Using r2SCAN in VASP, candidates from 15 bismuth-doped crystals are calculated one after the other until one has a change in volume per atom within 0.200 % of 3.720 %. Distances to the site's neighbours for each candidate, from earlier calculations:

```
candidate	crystal structure	defect	mean distance to neighbours (Å)
VO2	P4_2/mnm	Bi-doped, cell of 24 atoms	2.2319
ZrAg5Sn2	Pmm2	Bi-doped, cell of 32 atoms	3.1282
Si4GeSn2C5	Pm	Bi-doped, cell of 24 atoms	2.5619
ZrCo2Si2	I4/mmm	Bi-doped, cell of 25 atoms	3.0026
ZrTiO4	P2/c	Bi-doped, cell of 24 atoms	2.3744
Zr3TiO8	I-42m	Bi-doped, cell of 24 atoms	2.1799
MgCd2Hg2Te5	I-4m2	Bi-doped, cell of 30 atoms	2.8314
CdHgTeS	Pmm2	Bi-doped, cell of 32 atoms	2.8872
TiO2	Pbcn	Bi-doped, cell of 24 atoms	2.1837
Hf2TiNbN4	P2/m	Bi-doped, cell of 32 atoms	2.3334
Ga3AlAs4	P3m1	Bi-doped, cell of 32 atoms	2.6276
SiO2	P3_221	Bi-doped, cell of 27 atoms	2.0937
ZrTi2N3	P-3m1	Bi-doped, cell of 24 atoms	2.3681
Mg2Zr3O8	P6_3mc	Bi-doped, cell of 26 atoms	2.2310
Ag3AsS4	Pmn2_1	Bi-doped, cell of 32 atoms	2.4981
```

Within bismuth-doped crystals, earlier results mostly pair a larger distance to the site's neighbours with a smaller change in volume per atom. The selection follows this.

A first calculation on Bi-doped Ga3AlAs4 returns 2.179 %. The result lies below the target, so the search moves to a smaller distance to the site's neighbours. Bi-doped ZrTiO4, at 2.3744 Å, gives 4.885 %. The linear estimate from the last two results is a distance to the site's neighbours of about 2.4834 Å. Of the crystals left, Bi-doped Ag3AsS4, at 2.4981 Å, is nearest, and it gives 2.762 %. All three runs are done, and the search stops without a crystal that meets the target of 3.720 %. By the rule we followed and the values in hand, the distance to the site's neighbours should lie between 2.3744 Å and 2.4981 Å. Among the candidates not yet tried, none lies there. Best so far: Bi-doped Ag3AsS4, with 2.762 %.